# Search over biaxial strain in the (010) plane for a chosen in-plane stress of Zn3Te2S (Cm)

The aim is to find the biaxial strain in the (010) plane that brings the in-plane stress of Zn3Te2S (Cm) to 1.435 GPa, with a tolerance of 0.300 GPa. Runs were done with PET-OMat-S in UPET. Apart from -3, -1.5, +1.5 and +3 %, no settings are accessible to the runs.

At -1.5 %, a value of -1.453 GPa is obtained.

The value so far is too low. Since more stretching needs more tensile stress, the next run uses +1.5 %, which gives 1.380 GPa. With this, the tolerance is satisfied and the search was stopped.